The question is which biaxial strain in the (11-20) plane gives Zr3Hf3Al6C10 (P3m1) a density of 6.64 g/cm³, to within 0.02 g/cm³. I answered it with PET-OMAD-S calculations in UPET. Runs are only available at 0, +1.5, +3 and +4.5 %.

At 0 % the result is 6.93 g/cm³.

So far the result is too high. Because stretching a crystal usually lowers its density, the setting moves to +1.5 %, which gives 6.78 g/cm³.

A straight line through the last two runs reaches the target at about +2.9 %. The nearest available setting is +3 %, which gives 6.64 g/cm³.

That meets the target of 6.64 g/cm³ within the tolerance, so no further runs are needed.